At which biaxial strain in the (0001) plane does the density of CdHg4S5 (R3m) come to 7.134 g/cm³, within 0.009 g/cm³? This is determined here by calculations with PBEsol, carried out in the unnamed code. Runs can be performed at -2.4, -1.6, -0.8 and 0 %, and at no settings in between.

At 0 %, the first calculation gives a value of 7.077 g/cm³.
At this point the result is too low. It is known that stretching a crystal usually lowers its density. This points the search toward −1.6 %, where the value is 7.199 g/cm³.
According to a straight line through the previous two runs, the target lies at about −0.75 %. At −0.8 %, the setting closest to this, the calculation gives 7.137 g/cm³.
That value is close enough to the target of 7.134 g/cm³, and no further runs are needed.